At which share of Ti replaced by Zr does the band gap of Sc4Ti3O12 (R-3) reach 3.87 eV, within 0.06 eV? Calculations with optB88-vdW in VASP 6.6.1 answer this. Crystal structures come from a prior relaxation with PBE. The available settings are 0, 33.3, 66.7 and 100 %. Runs at other settings are not possible.

Run 1 at 0 %: 2.60 eV. The value from the first run, made at an end of the range, is too low. The settings left all lie on one side. The next run uses 33.3 % and yields 2.97 eV. Continuing in the same direction to 100 % gives 3.89 eV. The tolerance is met, which completes the search after three runs. An exact value of 3.87 eV would lie at about 98.5 %, by interpolation.

The table below lists all runs described above, in the order in which they were made.

| share replaced (%) | band gap (eV) |
|---|---|
| 0 | 2.60 |
| 33.3 | 2.97 |
| 100 | 3.89 |